Searching crystals that contain aluminium for a target volume per atom

Which of 13 crystals that contain aluminium has a volume per atom of 18.23 Å³, within 0.40 Å³? We compute the volume per atom one candidate at a time with r2SCAN+rVV10 in VASP.

The known mean atomic mass of each candidate:

| candidate | mean atomic mass (u) |
|---|---|
| V2AlO4 (spinel) | 28 |
| Nb3AlRhMo3 (Pmm2) | 87 |
| Al2AsP (P-4m2) | 40 |
| LiAl2Pt (Heusler) | 64 |
| AlRu (CsCl type) | 64 |
| AlGa2P3 (P3m1) | 43 |
| Nb6AlSn (Pm-3) | 88 |
| AlBAs2 (Amm2) | 47 |
| TiTaAl2 (Pmmm) | 71 |
| YAl2InN4 (P2/m) | 39 |
| Cr2Al (I4/mmm) | 44 |
| LiAlO2 (I4_1/amd) | 16 |
| Sc2AlN3 (Immm) | 26 |

Following earlier results for crystals that contain aluminium, in which a higher mean atomic mass mostly came with a larger volume per atom, the choice is made accordingly.

1. The search begins with V2AlO4, at 10.12 Å³.
2. Too low. Next is TiTaAl2, with the higher mean atomic mass of 71 u, giving 16.19 Å³.
3. A straight line through the last two results puts the target at a mean atomic mass of about 85 u. Closest among those left is Nb3AlRhMo3 (87 u), which gives 16.19 Å³.
4. Since the value is too low, we pick Nb6AlSn with its higher mean atomic mass (88 u) and obtain 18.16 Å³.

This lies close enough to the target of 18.23 Å³, which makes this crystal the answer.